We want the biaxial strain in the (10-10) plane at which MgZnO2 (P3m1) has a density of 5.347 g/cm³, to within 0.010 g/cm³. The runs below use r2SCAN in the unnamed code. Keep in mind that the calculations are available at -3, -2, -1 and 0 % and at no other settings.

Starting at 0 %, we obtain 5.314 g/cm³. At this point the result is too low. It is known that stretching a crystal usually lowers its density. Following that, the next run uses -2 %, and the value there is 5.455 g/cm³. Since the results at -2 % and 0 % bracket the target, we try -1 %, which lies between them. The result is 5.384 g/cm³. Neither -1 % nor 0 % gives a result within the tolerance, although the target of 5.347 g/cm³ falls between them and no setting lies in between. The nearer one is 0 %, with 5.314 g/cm³. Linear interpolation suggests the target would be reached at about -0.5 %.